### Picking one crystal from crystals of space group Cmcm that contain chlorine by its band gap

Goal: find which of 9 crystals of space group Cmcm that contain chlorine has a band gap of 2.621 eV, within 0.200 eV. The band gap is calculated for one candidate at a time with r2SCAN in GPAW. Known formation energy of the candidates, taken from earlier calculations:

| candidate | formation energy (eV/atom) |
|---|---|
| CsNaCl2 | −2.157 |
| CsAg2Cl3 | −1.163 |
| CsLi2Cl3 | −2.123 |
| NaBCl4 | −1.422 |
| CsInCl2 | −1.554 |
| CsCu2Cl3 | −1.166 |
| AgCl | −0.601 |
| CsAg2BrCl2 | −1.136 |
| CsAu2Cl3 | −0.834 |

Guide for the choice: in earlier results for crystals of space group Cmcm that contain chlorine, formation energy and band gap mostly move in opposite directions, a higher formation energy with a smaller band gap.

The search begins with AgCl, whose band gap is 0.967 eV. To raise the result, the next crystal has a lower formation energy: CsAg2BrCl2, at −1.136 eV/atom. Its calculation gives 2.648 eV. Close enough to 2.621 eV, so this crystal is the one looked for.